Goal: a band gap of 3.96 eV (tolerance 0.01 eV) for BiSbIBr5 (single layer), by adjusting the biaxial strain in its plane. Method: GLLB-SC in GPAW 26.7.0. The crystal structures were relaxed beforehand with PBE. My runs are restricted to a fixed set of settings, namely 0, +0.75, +1.5 and +2.25 %.

I started at 0 % and obtained 4.05 eV. Because the first result was too high at the extreme setting, only one side of the range is left to search. I took +1.5 % next and obtained 3.99 eV.

A straight line through the last two runs reaches the target at about +2.25 %. The nearest available setting is +2.25 %, which gave 3.96 eV. The result lies within the tolerance of the target, so no further runs are needed.